### Setting the change in volume per atom of MgSnO2 (P4mm): a search over pressure

The question is which pressure brings the change in volume per atom of MgSnO2 (P4mm) to -12.1 %, within 0.5 %. Calculations with r2SCAN+D3(BJ) in VASP 6.6.1 answer it. The available settings are limited to 2, 4, 6 and 8 GPa.

At 2 GPa the result is -7.3 %.

Run one sat at the edge of the available settings and came out too high. With one side left to search, 4 GPa is next. Result: -11.8 %.

This is within tolerance. The search ends.